Among 12 tellurium-doped crystals that contain oxygen, one with a gap between filled and empty levels of 0.732 eV within 0.100 eV is searched for. Each candidate is calculated in turn with r2SCAN using VASP. For each candidate, the distance to the site's neighbours from previous calculations is shown in the table below.

\begin{tabular}{lrrr}
\hline
candidate & crystal structure & defect & mean distance to neighbours (Å) \\
\hline
ThSeO & P4/nmm & Te-doped, cell of 24 atoms & 3.33 \\
SnO2 & P4\_2/mnm & Te-doped, cell of 24 atoms & 2.14 \\
CaH2CClO3 & C2/m & Te-doped, cell of 32 atoms & 2.33 \\
MgWO4 & P2/c & Te-doped, cell of 24 atoms & 1.94 \\
Al2O3 & R-3c & Te-doped, cell of 40 atoms & 2.28 \\
Sr4As2O & I4/mmm & Te-doped, cell of 35 atoms & 3.49 \\
LaClO & P4/nmm & Te-doped, cell of 24 atoms & 3.63 \\
WPbO4 & P2\_13 & Te-doped, cell of 24 atoms & 1.82 \\
SrTiO3 & cubic perovskite & Te-doped, cell of 35 atoms & 2.10 \\
CsClO3 & R3m & Te-doped, cell of 35 atoms & 1.84 \\
WO3 & P6/mmm & Te-doped, cell of 24 atoms & 1.90 \\
GeO2 & Pbcn & Te-doped, cell of 24 atoms & 2.10 \\
\hline
\end{tabular}

In choosing among the candidates, use is made of the observation that, for tellurium-doped crystals that contain oxygen, a larger distance to the site's neighbours mostly goes with a smaller gap between filled and empty levels.

For Te-doped GeO2, the first candidate, the gap between filled and empty levels comes out as 1.639 eV.

This is too high, so a crystal with a larger distance to the site's neighbours is taken next: Te-doped CaH2CClO3, with 2.33 Å. It gives 0.673 eV.

This matches 0.732 eV within the tolerance, so the search is concluded with this crystal.